# Li2TaNbO6 (R3): adjusting pressure to reach a set mean nearest-neighbour distance

The question was at which pressure the mean nearest-neighbour distance of Li2TaNbO6 (R3) reaches 1.956 Å, within 0.002 Å. We answered it with PET-OMat-S calculations in UPET. Runs were only possible at 0, 2.5, 5, 7.5 and 10 GPa.

The search began at 0 GPa. The result was 1.966 Å.

Because pressure usually brings the atoms closer together and the last result was too high, the next setting followed directly: 5 GPa. Its run gave 1.947 Å.

Following a straight line through the last two points, the target should be reached near 2.6 GPa. We used 2.5 GPa, the nearest available setting, and obtained 1.956 Å.

This was close enough to 1.956 Å, which ended the search after three runs.